### Finding a crystal with a chosen band gap among crystals of space group I-4

The task is to pick from 10 crystals of space group I-4 the one whose band gap comes within 0.100 eV of 1.409 eV. Calculations with SCAN in VASP are run for one candidate at a time. Before these calculations, the structures were relaxed with PBEsol, a different method. The table below gives the mean atomic mass of each candidate, which is known in advance.

| candidate | mean atomic mass (u) |
|---|---|
| Mg2SiSnAs4 | 61.9 |
| SrCaTiPbO6 | 47.9 |
| AlInHgTe4 | 121.8 |
| SrCaW2O8 | 51.9 |
| CaCu2PbSe4 | 86.3 |
| ZnGa2Se4 | 74.4 |
| TlGe2BiN4 | 76.8 |
| BaSrHfTiO6 | 54.7 |
| InCuSn2P4 | 67.5 |
| La8Sn5Pb | 136.6 |

For crystals of space group I-4, earlier results indicate that mean atomic mass and band gap mostly run against each other. A higher mean atomic mass tends to mean a smaller value of band gap, and we let this steer the search. For SrCaW2O8, our first candidate, the result is 4.576 eV. We are above the target and therefore move to a higher mean atomic mass. For AlInHgTe4, at 121.8 u, we find 1.227 eV. We are below the target and therefore move to a lower mean atomic mass. For CaCu2PbSe4, at 86.3 u, we find 0.000 eV. With CaCu2PbSe4 the value moved the wrong way, which shows that the mean atomic mass is not the only thing that matters. We carry on. Since the result is too low, we choose Mg2SiSnAs4, whose mean atomic mass of 61.9 u is lower. The calculation gives 1.474 eV. With this result the search ends, since the crystal matches the target of 1.409 eV.